Here's the question. We have 11 crystals that contain scandium. Which one has a volume per atom of 9.86 Å³, within 0.30 Å³? We calculate the volume per atom with PBEsol in VASP 6.6.1, one candidate at a time. First, the mean atomic mass. We already have it for all of them:

| candidate | structure | mean atomic mass (u) |
|---|---|---|
| ScHfNi4Si4 | Cmmm | 57.06 |
| ScAl2GaN4 | R-3m | 28.08 |
| EuScMn4P4 | P2/m | 54.06 |
| ScBO3 | R-3c | 20.75 |
| ScInSi2O7 | C2/c | 29.81 |
| YScInN3 | Pmmm | 48.45 |
| YScTa2Ga4As4 | C222 | 89.53 |
| ScGa2InN4 | P3m1 | 44.41 |
| CaMg4Sc | P-6m2 | 30.38 |
| ScAl2GaO6 | P-3m1 | 26.46 |
| YSc2GaN4 | Imm2 | 38.07 |

For crystals that contain scandium, a higher mean atomic mass mostly goes with a larger volume per atom. That is what earlier results show. So it guides our choice. Start with ScHfNi4Si4. It comes out at 13.38 Å³. Above target. Next is ScGa2InN4, whose mean atomic mass is lower, at 44.41 u. We get 13.10 Å³. Too high. So next we want a lower mean atomic mass. That's CaMg4Sc, at 30.38 u. It gives 25.09 Å³. With CaMg4Sc we drifted away from the target. So there's more to it than the mean atomic mass. Let's continue. With the result above the target, I go to a lower mean atomic mass and calculate ScBO3 (20.75 u). It gives 9.98 Å³. That matches 9.86 Å³. This is the one. It took four runs.